This section asks which pressure gives AlB3N4 (Imm2) a lattice parameter b of 13.276 Å, within 0.100 Å, and answers it with PET-MAD-S 1.6+D3(BJ) calculations in UPET. Calculations can be done at 0, 1.5, 3 and 6 GPa and at no other setting.

The first value, obtained at 6 GPa, is 12.031 Å. It is known that pressure usually shortens the lattice parameters. With the current value too low, the search continues at 3 GPa, which yields 12.653 Å. A straight line through the last two runs reaches the target at about 0.0 GPa. The nearest setting available is 0 GPa, which gives 14.036 Å. A linear estimate from the last two runs puts the target at about 1.6 GPa. The nearest available setting, 1.5 GPa, gives 13.276 Å. The result lies close enough to 13.276 Å, so the search stops after four runs.